We sought the biaxial strain in the (11-20) plane at which the minimum direct gap of GeTe (R3m) reaches 0.580 eV, within 0.005 eV, using LDA calculations in SIESTA. Only the settings 0, +1, +2 and +3 % are accessible in the present set of runs.

Our initial setting of 0 % gives 0.530 eV. +1 % was tried next, because the first run, made at the end of the range of settings, gave a value that was too low and left candidates on one side only. It gave 0.583 eV. Since this result is within the tolerance, no further runs were needed. In total, the search took two runs.